# Looking through films with (10-11) faces for a given ionisation energy

The goal is an ionisation energy of 7.5 eV, within 0.1 eV, found among 11 films with (10-11) faces. The ionisation energy of each candidate is calculated in turn with PBEsol in GPAW 26.7.0.

We have the band gap for all candidates from earlier calculations. They are listed here.

```
candidate        crystal structure             film  band gap (eV)
CaCd2Sb2(10-11)              P-3m1           10.6 Å            0.5
Sc2O3(10-11)                  R-3c            4.4 Å            3.0
Y2TeO6(10-11)                  R-3           14.7 Å            2.9
Ge(10-11)                 P6_3/mmc  7.7 Å, H-capped            0.9
Ga2Se3(10-11)                 R-3c            8.0 Å            0.8
Mg3P2(10-11)                 P-3m1           12.5 Å            1.4
TiO2(10-11)                 P3_121            3.9 Å            2.7
Ti2O3(10-11)                  R-3c            4.2 Å            0.3
B6As(10-11)                   R-3m            9.7 Å            0.2
Si(10-11)                      R-3  5.8 Å, H-capped            1.1
Al2S3(10-11)                  R-3c            5.0 Å            1.9
```

In earlier results for films with (10-11) faces, the ionisation energy was mostly higher where the band gap was larger. This helps decide which candidate to try.

1. For Ga2Se3(10-11), the first candidate, the calculation gives 5.8 eV.
2. The value falls short, so we pick TiO2(10-11), with a larger band gap of 2.7 eV. Its result is 7.5 eV.

This is the one. No further candidates are needed.